The question is at which pressure the lattice parameter b of Si7Ge4C3 (Imm2) reaches 3.435 Å, within 0.008 Å. I answered it with PET-OMAD-S calculations in UPET 0.3.1. The choice is limited to 0, 2.5, 5 and 10 GPa, so any answer has to be one of those.

The run at 0 GPa is the starting point, and it yields 3.508 Å. The value so far is too high. Since pressure usually shortens the lattice parameters, the next setting to try is 2.5 GPa, and that gives 3.483 Å. A linear estimate from the last two runs says about 7.3 GPa. So the next run is at 5 GPa, the nearest available, giving 3.460 Å. Fitting a straight line to the last two runs suggests 7.7 GPa. The closest setting on offer is 10 GPa, and the result is 3.419 Å. Between 5 GPa and 10 GPa the result passes through 3.435 Å, yet both land outside the tolerance. There is no setting in between to try. Of the two, 10 GPa comes closer, giving 3.419 Å. Interpolating linearly, the target would be reached at roughly 8.0 GPa.